Which of 11 crystals that contain oxygen has a band gap of 4.364 eV, within 0.200 eV? Candidates are calculated one by one with r2SCAN in the unnamed code. For each candidate, formation energy is already known from earlier calculations:

```
candidate	formation energy (eV/atom)
MgZnO2 (P-3m1)	-2.25
AlNi2O4 (spinel)	-1.86
LiTa2CuO6 (R-3)	-2.58
Zn2SiO4 (Pbam)	-2.09
Sr3Zr2O7 (I4/mmm)	-3.46
TaAlO4 (I4_1/amd)	-3.11
Mg4Cd3O7 (C2/m)	-2.15
LaGaO3 (R-3c)	-2.97
SrGa2Ge2O8 (P-3)	-2.18
CdCu2SnO4 (P-31m)	-1.14
BaNiO2 (Cmcm)	-2.06
```

Earlier results for crystals that contain oxygen show that a higher formation energy mostly comes with a smaller band gap. This guides the choice of candidate.

Zn2SiO4 is run first and gives 3.075 eV.

The result is below target, so LiTa2CuO6, with a lower formation energy of -2.58 eV/atom, is next. It gives 1.086 eV.

LiTa2CuO6 breaks the rule of thumb. Other factors besides formation energy matter here. Result too low. Next candidate TaAlO4, formation energy -3.11 eV/atom, lower than before. Result 4.308 eV.

The result is close enough to 4.364 eV, so this crystal is the one. Search finished.